We search 14 crystals that contain arsenic for one with a mean nearest-neighbour distance of 2.4293 Å, within 0.0200 Å, and calculate the mean nearest-neighbour distance with RPBE in SIESTA 5.4.2 for one candidate at a time. The table below lists the mean atomic mass of each candidate, which is already known.

| candidate | structure | mean atomic mass (u) |
|---|---|---|
| BaCu2As2 | C2/m | 83 |
| MnAs2O6 | P-31m | 33 |
| In3As2P | Imm2 | 88 |
| GaInBiAs | Pmm2 | 117 |
| InCd3As2P | P-6m2 | 90 |
| In2SbAs | P3m1 | 107 |
| HfAs | rock salt | 127 |
| Al3As2P | Cmc2_1 | 44 |
| GaIn2As2P | P3m1 | 80 |
| Pb2BiAsS6 | C2/m | 89 |
| Zn3InAs2P | P-6m2 | 70 |
| BaLiAs | P-6m2 | 73 |
| In3Sb2As | P3m1 | 110 |
| AlGa5Sb5As | Cm | 88 |

The choice follows a trend from earlier results for crystals that contain arsenic: where the mean atomic mass is higher, the mean nearest-neighbour distance is mostly larger.

The search begins with GaIn2As2P. Its mean nearest-neighbour distance is 2.5721 Å. To bring the value down, we take Zn3InAs2P, a crystal with a lower mean atomic mass of 70 u. The result is 2.5551 Å. We are above the target and move to a lower mean atomic mass: Al3As2P, at 44 u, yields 2.4364 Å. This crystal meets the criterion, and the search closes.